### Selecting from crystals that contain germanium by band gap

This record asks which of 8 crystals that contain germanium has a band gap of 1.64 eV, to within 0.08 eV. The band gap is calculated for one candidate at a time with PBE0 in PySCF. The crystal structures had been relaxed beforehand with PBE, not with the method used for these calculations. The mean atomic mass of each candidate is already known and is listed below.

```
candidate     structure  mean atomic mass (u)
Zn2SiGeAs4          I-4                 66.40
GeO2             rutile                 34.88
Si5Ge3            P-43m                 44.79
SiGe        zinc blende                 50.36
GeSnO4             Cmmm                 42.56
CdGePN             P3m1                 57.51
SiGe4Sn            P3m1                 72.89
GeSn2Te2Se        P-3m1                107.37
```

The choice was guided by earlier results for crystals that contain germanium: where the mean atomic mass is higher, the band gap is mostly smaller.

The first candidate is GeSnO4, with a band gap of 2.80 eV. To bring the value down, a candidate with a higher mean atomic mass is needed. Zn2SiGeAs4, whose mean atomic mass is 66.40 u, gives 1.73 eV. On a linear estimate the target corresponds to a mean atomic mass of about 68.41 u. Among those left, SiGe4Sn lies closest with 72.89 u. Its result is 0.00 eV. The search ended without a match. On the results gathered and the rule that guided the search, the wanted crystal should have a mean atomic mass between 66.40 u and 72.89 u, but none of the untried candidates falls in that range. The closest result was that of Zn2SiGeAs4, at 1.73 eV.